### Selecting among crystals of three elements by shear modulus

We screened 12 crystals of three elements for a shear modulus of 36.4 GPa, within 2.0 GPa, by calculating one candidate at a time with SevenNet-0 in SevenNet.

The mean nearest-neighbour distance of each candidate, known from earlier calculations, is listed below.

| candidate | structure | mean nearest-neighbour distance (Å) |
|---|---|---|
| Li5In3O4 | C2/m | 2.029 |
| V6CN2 | P-31m | 2.012 |
| Al4As3P | P3m1 | 2.439 |
| NaLi3I4 | Pm-3m | 3.081 |
| HfMoN2 | P-3m1 | 2.207 |
| Gd3GaO6 | Cm | 2.088 |
| KBiTe2 | R-3m | 3.288 |
| MgZn4S5 | R3m | 2.366 |
| Hf2MoN3 | P-3m1 | 2.215 |
| In3TlP4 | P3m1 | 2.575 |
| Co2CuSn | Heusler | 2.575 |
| MgZn5O6 | R3 | 1.997 |

The selection relied on a trend observed earlier for crystals of three elements: where the mean nearest-neighbour distance was larger, the shear modulus was mostly lower.

The calculation for KBiTe2, the first candidate, yielded 11.0 GPa.

This result was too low, so a crystal with a smaller mean nearest-neighbour distance was taken next: In3TlP4, with 2.575 Å, gave 24.5 GPa.

Since the value fell short of the target, the next candidate was chosen with a smaller mean nearest-neighbour distance. The calculation for MgZn4S5 (2.366 Å) yielded 28.2 GPa.

To raise the result, we selected HfMoN2, whose mean nearest-neighbour distance of 2.207 Å was smaller, and obtained 72.4 GPa.

The value lay above the target, and the search moved to a larger mean nearest-neighbour distance. The candidate Hf2MoN3, with a mean nearest-neighbour distance of 2.215 Å, gave 36.5 GPa.

The result met the target of 36.4 GPa within the tolerance, and this crystal was taken as the one sought.